### The biaxial strain in the (11-20) plane that gives BaSi2 (CdI2 type) a chosen Fermi velocity

At which biaxial strain in the (11-20) plane does the Fermi velocity of BaSi2 (CdI2 type) come to 5.68 ×10⁵ m/s, within 0.01 ×10⁵ m/s? Calculations with r2SCAN in VASP answer this. Runs are possible at -1.5, -0.75, 0, +0.75 and +1.5 % only.

A first run at 0 % returns 5.73 ×10⁵ m/s.

That exceeds the target. To learn which way to go, a second run at −1.5 % follows and returns 5.84 ×10⁵ m/s.

A straight line through the last two runs reaches the target at about +0.68 %. The nearest available setting is +0.75 %, and it gives 5.68 ×10⁵ m/s.

The value falls within the tolerance of the target, which ends the search.